This search looks for the shear strain ε_xz at which the energy above the undeformed crystal of Y (hcp) equals 0.8 meV/atom, to within 0.2 meV/atom. All runs are done with PBE in the unnamed code. Runs can only be done at +0.29, +0.57, +0.86, +1.14, +1.43, +1.71 and +2 %.

Starting at +0.57 %, the calculation gives 0.3 meV/atom. The current result is too low, and the energy rises as the crystal is deformed further. The search therefore continues with +1.43 %, which gives 2.1 meV/atom. The target is enclosed by the runs at +0.57 % and +1.43 %. The next run, at +1.14 %, lies between them and gives 1.3 meV/atom. The target lies between the results at +0.57 % and +1.14 %, so the next run is at +0.86 %, between them. It gives 0.8 meV/atom. That meets the target within the tolerance, so the search finishes with four runs.